At which share of S replaced by Te does the band gap of W2MoSe3S3 (single layer) reach 1.40 eV, within 0.02 eV? Calculations with PBE in SIESTA 5.4.2 answer this. Calculations can be done at 0, 33.3, 66.7 and 100 % and at no other setting.

The first run, at 100 %, gives 1.29 eV. A value that is too low at the outermost setting leaves a single direction open. The search therefore continues with 33.3 % and obtains 1.47 eV. A linear estimate from the last two runs puts the target at about 59 %. The nearest available setting, 66.7 %, gives 1.41 eV. This is within the tolerance, and the search ends.